Tuning the change in volume per atom of MnBi (NiAs type) by means of the pressure

Target: a change in volume per atom of -2.39 % for MnBi (NiAs type), within 0.30 %. The setting varied is pressure, and each run is carried out with revTPSS in VASP. Runs are possible at 1.5, 3, 4.5 and 6 GPa and at no other setting.

We start at 4.5 GPa, which gives -5.97 %. The value is below the target. With only one point, the direction is not yet known, so the next run is at 6 GPa, giving -7.62 %. A linear estimate from the last two results puts the target at roughly 1.2 GPa, so the next run is at 1.5 GPa. It gives -2.20 %. That is within the tolerance of the target value, and no further runs are needed.